## Reaching a target density in GaN (wurtzite) by adjusting the share of N replaced by As

We seek the share of N replaced by As at which GaN (wurtzite) has a density of 6.076 g/cm³, to within 0.020 g/cm³. The answer comes from PBEsol calculations run in VASP 6.6.1. Calculations are available only at 0, 12.5, 50, 87.5 and 100 %.

A first run at 100 % gives 5.292 g/cm³. The first run used an extreme setting, and its value was too low. Only settings on one side therefore remain. The next run uses 50 %. It gives 5.811 g/cm³.

A straight line through the last two runs reaches the target at about 24 %. The nearest available setting is 12.5 %, which gives 6.066 g/cm³. The target of 6.076 g/cm³ is thus met within the tolerance. The search ends after three runs.